**Matching the density of In4SbAs2P (Pmm2) to a target by changing the biaxial strain in the (001) plane**

At which biaxial strain in the (001) plane does the density of In4SbAs2P (Pmm2) reach 5.524 g/cm³, within 0.010 g/cm³? We answer this with LDA calculations in CP2K. Calculations can be done at -2.4, -1.2, 0, +1.2 and +2.4 % only.

At 0 %, the first run gives 5.581 g/cm³. So far the value is too high. We know that stretching a crystal usually lowers its density. The search therefore moves to +1.2 % and obtains 5.524 g/cm³. The result meets the target of 5.524 g/cm³ within the tolerance. The search ends after two runs.